Adjusting the biaxial strain in the (0001) plane to set the volume per atom of PdTe2 (CdI2 type)

Calculations at the r2SCAN level in VASP 6.6.1 were used to locate the biaxial strain in the (0001) plane at which PdTe2 (CdI2 type) attains a volume per atom of 24.6 Å³, to within 0.1 Å³. Runs can be carried out only at -3, -2, -1 and 0 %, with no intermediate settings.

We began at -3 %, which yields 24.4 Å³.

It is known that stretching a crystal usually gives it more volume. As the value reached so far is too low, the search moves to the side this points to, where -2 % gives 24.6 Å³.

This agrees with the target of 24.6 Å³ within the tolerance, and the search therefore ends here.